Calculations with LDA (CP2K) were run on one candidate after the other to find which of 11 crystals that contain indium has a bulk modulus of 66.8 GPa, with a tolerance of 5.0 GPa. Each candidate's mean nearest-neighbour distance has been obtained in earlier calculations. The values are summarised in the following table.

| candidate | mean nearest-neighbour distance (Å) |
|---|---|
| In3SbP2 (P3m1) | 2.57 |
| AlIn3N4 (Pm-3m) | 2.26 |
| InTe (rock salt) | 3.06 |
| AlIn5Bi6 (P-4m2) | 3.03 |
| ScZnInO4 (R3m) | 2.01 |
| GaInSbN (P4/mmm) | 2.57 |
| YInO3 (R3c) | 2.14 |
| AlInS3 (R32) | 2.43 |
| GaInS2 (P4/mmm) | 2.68 |
| InSe (rock salt) | 2.88 |
| InBP2 (R3m) | 2.11 |

Earlier results for crystals that contain indium show that those with a larger mean nearest-neighbour distance mostly have a lower bulk modulus. This trend guided the choice of candidates.

Calculation starts with AlIn5Bi6, which gives 42.0 GPa. Below target. Next is InSe, chosen for its smaller mean nearest-neighbour distance (2.88 Å), with the result 64.8 GPa. This matches 66.8 GPa within the tolerance, and the search ends with this crystal.